### A worked example: setting the volume per atom of CoPdPt2Si4 (Pm) through the biaxial strain in the (100) plane

Our question concerns CoPdPt2Si4 (Pm): for which biaxial strain in the (100) plane is its volume per atom equal to 14.472 Å³, within a tolerance of 0.030 Å³? We answer it by calculation, using UPET with PET-OMat-S. The available settings are limited to -2, -1, 0, +1 and +2 %, and the answer must be sought among these.

The first run, at 0 %, gives 14.330 Å³.

The value so far is too low. We know that stretching a crystal usually gives it more volume, so the next setting to try is +2 %. It gives 14.655 Å³.

If we draw a straight line through the last two runs, it meets the target at roughly +0.9 %. We therefore take the nearest available setting, +1 %, and obtain 14.482 Å³.

The result meets the target of 14.472 Å³ within the tolerance, and no further runs are needed.